Search over 11 crystals that contain phosphorus for a longitudinal speed of sound of 7.08 km/s, to within 0.10 km/s. Calculations: PBEsol in the unnamed plane-wave code, one crystal at a time.

Each candidate's mean atomic mass, known beforehand, is listed below.

| candidate | mean atomic mass (u) |
|---|---|
| AlGa2AsP2 (C222_1) | 51 |
| Ca3Ag3As2P (P-6) | 69 |
| Na2Ag7P3 (C2/m) | 74 |
| Al4SbAsP2 (R3m) | 46 |
| Ga5SbAs2P2 (Imm2) | 68 |
| TaNbMoP3 (P-6) | 77 |
| Al5AsP3N (R3m) | 32 |
| AlInAsP (Pmm2) | 62 |
| AlGa2In3Sb4P2 (C2) | 88 |
| GaB2SbP2 (P3m1) | 46 |
| Al5As2P3 (I-4m2) | 38 |

For crystals that contain phosphorus, a higher mean atomic mass has mostly gone with a lower longitudinal speed of sound in earlier results. This guides the choice here. The first crystal calculated is Ga5SbAs2P2, giving 5.05 km/s. Since the last result is too low, tried Al5As2P3 (a lower mean atomic mass, 38 u) and got 6.87 km/s. Linear estimate from the last two results: target near a mean atomic mass of 35 u. Closest remaining candidate is Al5AsP3N (32 u). Result: 7.08 km/s. This crystal meets the target of 7.08 km/s. Search ended after three runs.